**Screening crystals of space group P3m1 by density**

Which of 9 crystals of space group P3m1 has a density of 3.4 g/cm³, within 0.1 g/cm³? We calculate the density for one candidate at a time, using PET-MAD-S 1.6+D3(BJ) in UPET 0.3.1.

Below is the known mean atomic mass for each candidate.

```
candidate   mean atomic mass (u)
AlIn3TeSe3                 91.99
Al2GaAsP2                  43.43
Ga3SbAsP                   72.80
Ca2Zn2SeS3                 48.26
AlGaSbAs                   73.35
W4Se5S3                   102.20
MgZnHgS3                   64.41
Sn5Se3S7                   70.33
Ga2PN                      46.11
```

The choice was guided by earlier results for crystals of space group P3m1. In that group, those with a higher mean atomic mass mostly have a higher density. For Ga2PN, the first candidate, we get 5.0 g/cm³. The value is too high, so the next crystal needs a lower mean atomic mass. We try Al2GaAsP2 (43.43 u) and get 3.4 g/cm³. This is within the tolerance of the target. So this is the crystal we were looking for.